We searched for the biaxial strain in the (010) plane at which WMo3S8 (Pmm2) had a strain normal to the plane of 0.91 %, allowing a deviation of 0.09 %. All runs used MACE-MPA-0+D3(BJ) in MACE. We could only run calculations at -2, -1, +1 and +2 %, so we limited the search to these settings.

At −1 %, the first calculation gave 0.45 %.

At this point the value was too low. We knew that a crystal that is stretched in a plane usually gets thinner across it, so we chose −2 % as the next setting, on the side that this pointed to. It gave 0.96 %.

With 0.96 % at −2 %, we had reached the target of 0.91 %. The search took two runs.